The minimum direct gap is to be calculated with PBE in the unnamed plane-wave code, one crystal at a time, until one of 9 crystals that contain gallium is found with a value of 0.22 eV, within 0.05 eV.

The following values of volume per atom come from earlier calculations on the candidates.

```
candidate,structure,volume per atom (Å³)
Ga6Sb2AsP3,C2,24.135
Sr6GaN5,P6_3/mcm,21.232
GaP,zinc blende,20.866
Ga2AsP,P-4m2,22.230
AlGa3In2P6,P3m1,22.677
YSc2GaN4,I4/mmm,12.051
Al3Ga2InN6,P3m1,11.863
AlGa5N6,R3,11.569
AgGaS2,I-42d,22.134
```

The choice of candidates is guided by a trend seen in earlier results for crystals that contain gallium: where the volume per atom is larger, the minimum direct gap is mostly smaller.

We start with Sr6GaN5. Its minimum direct gap comes out as 0.31 eV. The value is too high, so the search turns to a larger volume per atom: AgGaS2, at 22.134 Å³, gives 0.92 eV. With AgGaS2 the value moved away from the target, contrary to the rule of thumb. The volume per atom evidently does not decide everything, and the search goes on. Because the last result exceeds the target, Ga6Sb2AsP3 is taken next for its larger volume per atom of 24.135 Å³. Its result is 0.22 eV. Ga6Sb2AsP3 meets the target of 0.22 eV with 0.22 eV, after three runs.